This search covers 12 antimony-doped crystals. The target is a substitution energy of 8.067 eV, with a tolerance of 0.300 eV, and I calculate the candidates singly with r2SCAN+SOC in the unnamed plane-wave code. Earlier calculations already provide the change in volume per atom of each candidate. I list these values here.

| candidate | crystal structure | defect | change in volume (%) |
|---|---|---|---|
| CuSn | NiAs type | Sb-doped, cell of 32 atoms | 0.22 |
| Pd5SnP | P4/mmm | Sb-doped, cell of 28 atoms | 0.29 |
| HfN | rock salt | Sb-doped, cell of 54 atoms | 1.08 |
| Zn2GeSnN4 | Pc | Sb-doped, cell of 32 atoms | 2.92 |
| ZnCu2GeSe4 | I-42m | Sb-doped, cell of 32 atoms | 2.21 |
| V3Ge | Pm-3n | Sb-doped, cell of 32 atoms | 1.45 |
| WSi2 | I4/mmm | Sb-doped, cell of 48 atoms | 2.42 |
| TiTa2Si2 | P4/mbm | Sb-doped, cell of 30 atoms | 2.28 |
| Al | fcc | Sb-doped, cell of 36 atoms | 2.09 |
| Nb5Si3 | P6_3/mcm | Sb-doped, cell of 32 atoms | 1.70 |
| In2CuAsSe2 | I-4m2 | Sb-doped, cell of 30 atoms | 1.42 |
| In2Si2O7 | C2/m | Sb-doped, cell of 55 atoms | 0.67 |

Earlier results for antimony-doped crystals show that those with a larger change in volume per atom mostly have a higher substitution energy, and I used this to guide my choice.

The first calculation, for Sb-doped CuSn, gives 0.081 eV.

The value is below the target. I therefore chose Sb-doped WSi2, with its larger change in volume per atom of 2.42 %, and got 7.890 eV.

With this result, I have found the crystal I was looking for, after two runs.